Determination of the biaxial strain in the (100) plane that yields a prescribed minimum direct gap in Zn2CdS3 (Imm2)

The biaxial strain in the (100) plane at which the minimum direct gap of Zn2CdS3 (Imm2) reaches 2.514 eV, within 0.008 eV, is sought here by calculations with HSE06@PBE in GPAW. The crystal structures had previously been relaxed with PBE. The settings considered here are restricted to -0.5, 0, +0.5 and +1 %.

A first calculation at 0 % gives 2.563 eV. Since the value is too high and the direction of change is not yet known, a second calculation is carried out at +1 %, yielding 2.453 eV. A linear estimate from the last two runs places the target near +0.45 %. The closest setting available is +0.5 %, and it yields 2.509 eV. The target is thus reached within the tolerance, and the search was completed after three runs.